The task is to find, among 10 crystals of space group R3m that contain sulfur, a crystal whose band gap is 0.93 eV. A deviation of 0.04 eV is allowed. The calculations use rev-vdW-DF2 in CP2K, one crystal after another.

We already know the mean nearest-neighbour distance of every candidate from earlier calculations. The values are as follows.

| candidate | mean nearest-neighbour distance (Å) |
|---|---|
| Ge4Se3S | 2.610 |
| Nb2TeSeS2 | 2.561 |
| Ge2BiSbS5 | 2.669 |
| WSeS | 2.465 |
| TaTeS | 2.591 |
| AgCSN | 1.551 |
| Cd7Se5S2 | 2.632 |
| NbMoSe2S2 | 2.496 |
| WTeS | 2.540 |
| In2Te2S | 2.846 |

Among crystals of space group R3m that contain sulfur, a larger mean nearest-neighbour distance mostly goes with a smaller band gap. This is known from earlier results, and it guides our choice. We start with WTeS. The result is 0.58 eV. We are too low. A crystal with a smaller mean nearest-neighbour distance should help. WSeS has 2.465 Å and gives 0.93 eV. This matches the target of 0.93 eV, so this crystal is the answer.